At what biaxial strain in the (0001) plane does the in-plane stress of Si3Ge2C5 (P3m1) come to 6.7 GPa, within a tolerance of 2.0 GPa? This is settled by calculations at the PBE level in GPAW 26.7.0. Calculations are, however, available only at -3, -1.5, +1.5 and +3 %, so the answer must be drawn from these settings alone.

The calculation at +3 % returns 14.0 GPa. It is known that more stretching needs more tensile stress. As the result obtained so far is too high, the search moves accordingly to -1.5 %, where the value is -8.5 GPa. A straight line through the last two runs reaches the target at about +1.5 %. The nearest available setting is +1.5 %, which gives 7.5 GPa. This falls within the tolerance, and the search concludes after three runs.

A complete record of the runs, in the order made, is given in the table below.

| strain (%) | in-plane stress (GPa) |
|---|---|
| 3 | 14.0 |
| -1.5 | -8.5 |
| 1.5 | 7.5 |